Which of 9 crystals of space group R-3m has a minimum direct gap of 4.780 eV, within 0.100 eV? We calculate the minimum direct gap one candidate at a time with LAK in VASP 6.6.1. The candidates and their formation energy, as obtained in earlier calculations, are:

| candidate | formation energy (eV/atom) |
|---|---|
| ZrCdN2 | −0.9024 |
| LiInO2 | −2.0296 |
| BaMgC2O6 | −2.4076 |
| BaCdC2O6 | −2.0389 |
| CsPt2S3 | −0.9242 |
| K4CdSb2 | −0.5424 |
| Sc2Al2InN5 | −1.2365 |
| LiAlO2 | −3.0051 |
| Y6ScInN8 | −1.6660 |

Guided by earlier results for crystals of space group R-3m, in which the minimum direct gap is mostly smaller where the formation energy is higher, the search proceeds accordingly. The search begins with CsPt2S3. Its calculated minimum direct gap is 1.537 eV. This is too low, so a crystal with a lower formation energy follows: BaCdC2O6, with −2.0389 eV/atom. It gives 3.538 eV. Linear estimation gives a formation energy of about −2.7308 eV/atom for the target. Among the candidates left, LiAlO2 lies nearest at −3.0051 eV/atom, and its result is 7.961 eV. A linear estimate from the last two results places the target near a formation energy of −2.3102 eV/atom. The closest remaining candidate, BaMgC2O6 at −2.4076 eV/atom, yields 4.771 eV. No further candidates need to be examined, since this crystal meets the tolerance.